## Locating the biaxial strain in the (100) plane at which LiPSe2 (Cc) reaches a target band gap

This section determines the biaxial strain in the (100) plane that gives LiPSe2 (Cc) a band gap of 1.01 eV, within 0.01 eV, from PBE calculations in VASP. The available settings are limited to 0, +0.8, +1.6 and +2.4 %.

A first run at +2.4 % gives a value of 1.06 eV.

The result at the extreme setting exceeds the target, which leaves settings on a single side. Of these, +1.6 % is the next to run, and it returns 1.01 eV. This satisfies the tolerance, and the search concludes.